Determination of the shear strain between [001] and [010] at which Ga2In2SbP3 (Amm2) attains a given mean nearest-neighbour distance

The mean nearest-neighbour distance of Ga2In2SbP3 (Amm2) is to be brought to 2.490 Å, with a tolerance of 0.001 Å, by varying the shear strain between [001] and [010]. All values are obtained from PET-OMat-S calculations in UPET. Only a limited set of settings is available for the calculations, namely 0, +1.5, +3 and +4.5 %.

First, the calculation is carried out at +3 %. The result is 2.494 Å. The value exceeds the target, but one run does not show which way to go. A further run at +1.5 % is made, and 2.496 Å is obtained. The change went the wrong way, and the search is turned around. At +4.5 %, a value of 2.490 Å is found. The result agrees with the target within the tolerance, so the search is stopped after three runs.